The aim is a mean nearest-neighbour distance of 2.3919 Å (tolerance 0.0005 Å) for AlAgAs2P2 (C2), to be reached by varying the pressure. Calculations use MACE-MPA-0 in MACE. The accessible settings are restricted to 0, 0.5, 1 and 1.5 GPa.

The search begins at 0 GPa, with a result of 2.4019 Å. The value obtained so far is too high. It is known that pressure usually brings the atoms closer together, so the search moves to 1 GPa and obtains 2.3952 Å. Linear estimation from the two latest runs gives about 1.49 GPa. The nearest available setting is 1.5 GPa, which returns 2.3916 Å. No further adjustment is required, as this result meets the tolerance.